Which of 12 sodium vacancies has a defect formation energy of 4.86 eV, within 0.10 eV? Candidates were calculated one after another with PBE in VASP 6.6.1.

As a starting point, the following table gives the outward shift of the neighbours of each candidate from earlier calculations.

```
candidate,crystal structure,defect,mean outward shift of neighbours (Å)
Na5C3N6,Im-3m,"Na vacancy (site 2 of 2), cell of 27 atoms",0.20
NaBiS2,R-3m,"Na vacancy, cell of 27 atoms",0.09
Na3VH6O7,R3,"Na vacancy, cell of 33 atoms",0.14
NaLiPt4,F-43m,"Na vacancy, cell of 23 atoms",-0.11
NaPt2,cubic Laves,"Na vacancy, cell of 23 atoms",-0.03
K2NaCl3,P-3m1,"Na vacancy, −1.2% biaxial strain in the (0001) plane, cell of 23 atoms",0.15
NaTlO2,R-3m,"Na vacancy, cell of 27 atoms",0.12
Na5LiF6,P-3m1,"Na vacancy (site 3 of 3), cell of 35 atoms",0.15
KNaSb2O6,R3,"Na vacancy, cell of 39 atoms",0.04
KNaNbSbO6,F-43m,"Na vacancy, cell of 39 atoms",0.05
Na3BN2,P2_1/c,"Na vacancy (4-fold site), cell of 23 atoms",0.15
NaAlSi,Cmme,"Na vacancy, −1% biaxial strain in the (110) plane, cell of 23 atoms",-0.05
```

Earlier results for sodium vacancies show that those with a larger outward shift of the neighbours mostly have a higher defect formation energy, and this trend guided the choice of candidates.

1. With the Na vacancy in NaLiPt4 as the first candidate, the defect formation energy is 2.28 eV.
2. Being too low, the value calls for a larger outward shift of the neighbours. For the Na vacancy in KNaNbSbO6, with 0.05 Å, the result is 3.90 eV.
3. From the last two results, a straight line meets the target at an outward shift of the neighbours of roughly 0.14 Å. Among those left, the Na vacancy in Na3VH6O7 is nearest with 0.14 Å, and its result is 4.37 eV.
4. Next, the Na vacancy in K2NaCl3 was chosen for its larger outward shift of the neighbours of 0.15 Å, since the previous value was too low. It yields 4.89 eV.

Accordingly, this is the crystal being sought, found after four runs.